Calculations with AM05 in SIESTA are used to find, among 8 crystals with the Heusler structure that contain tin, a crystal with a density of states near the Fermi level of 0.9 states/eV per atom, within 0.1 states/eV per atom. The candidates are treated one at a time.

The volume per atom of each candidate is known from earlier calculations and is listed in the following table.

```
candidate  volume per atom (Å³)
CuAg2Sn                   17.11
Co2CuSn                   12.65
HfRu2Sn                   16.22
Ni2CuSn                   12.88
FeRu2Sn                   14.62
CuAu2Sn                   17.45
MnNi2Sn                   13.37
CuPd2Sn                   15.14
```

Earlier results for crystals with the Heusler structure that contain tin show that those with a larger volume per atom mostly have a lower density of states near the Fermi level. This tendency guides the choice of candidates here.

Starting with MnNi2Sn, the calculated density of states near the Fermi level is 0.6 states/eV per atom. To raise the result, a candidate with a smaller volume per atom is selected, namely Co2CuSn (12.65 Å³). It yields 0.9 states/eV per atom. This crystal is therefore the one that was sought, and the search ends after two runs.